Among 9 crystals of space group P-3m1 that contain oxygen, we are looking for one whose volume per atom is 22.92 Å³, to within 0.40 Å³. Each candidate is calculated in turn with PBE in VASP.

The following table gives the known mean atomic mass for every candidate.

| candidate | mean atomic mass (u) |
|---|---|
| Mg3Te2O | 57.4 |
| CdPbO2 | 87.9 |
| Al3O2 | 22.6 |
| LiAl3O | 20.8 |
| Bi2Te2O3 | 103.0 |
| Ga3O2 | 48.2 |
| In3O2 | 75.3 |
| GaO3 | 29.4 |
| LaHfO | 111.1 |

Among crystals of space group P-3m1 that contain oxygen, a higher mean atomic mass usually goes with a larger volume per atom, according to earlier results. This helps us decide which candidate to try next.

Our first calculation is for LaHfO, with a result of 23.73 Å³.

Too high. The next candidate should have a lower mean atomic mass, so we pick Bi2Te2O3, with 103.0 u, and get 22.74 Å³.

This is the crystal we were looking for.